For AlGaBN3 (Cm), the pressure giving a lattice parameter c of 8.529 Å within 0.030 Å is located by calculations with rev-vdW-DF2 in VASP 6.6.1. Runs can be performed at 0, 4, 8 and 16 GPa, and at no other setting.

At 0 GPa, the first run yields 8.726 Å. It is known that pressure usually shortens the lattice parameters. As the value was too high, the search moved to 4 GPa, and the result was 8.657 Å. From a straight line through the two latest runs, the target lies at about 11.4 GPa. The nearest setting available is 8 GPa. It gives 8.593 Å. Not far enough yet, though in the right direction. At 16 GPa, further along, the result is 8.460 Å. The search ends without a match. The settings 8 GPa and 16 GPa are adjacent, and their results bracket the target of 8.529 Å, yet both fall outside the tolerance. The closest result, 8.593 Å, belongs to 8 GPa. A straight line between the two results meets the target at approximately 11.8 GPa.

The following table summarizes every run described in the text, in the sequence in which it was performed.

| pressure (GPa) | c (Å) |
|---|---|
| 0 | 8.726 |
| 4 | 8.657 |
| 8 | 8.593 |
| 16 | 8.460 |